**Finding the pressure that gives BaZrAl2O6 (R32) a wanted volume per atom**

The aim is to find the pressure at which BaZrAl2O6 (R32) has a volume per atom of 10.576 Å³, to within 0.020 Å³. Runs are made with PET-OMAD-S in UPET. Only the following settings can be run: 0, 1.5, 3 and 4.5 GPa.

At 1.5 GPa the result is 10.699 Å³. The value so far is too high. Since pressure lowers the volume per atom, the next setting should lie on the side that corrects this, so the next run uses 3 GPa. It gives 10.608 Å³.

The value came closer but is still short of the target, so we continue to 4.5 GPa and get 10.523 Å³. The search ends without a match. The target 10.576 Å³ lies between the results for 3 GPa and 4.5 GPa, which are neighbouring settings, but neither result is within the tolerance. The closer one is 3 GPa, with 10.608 Å³. A straight line between the two results reaches the target at about 3.6 GPa.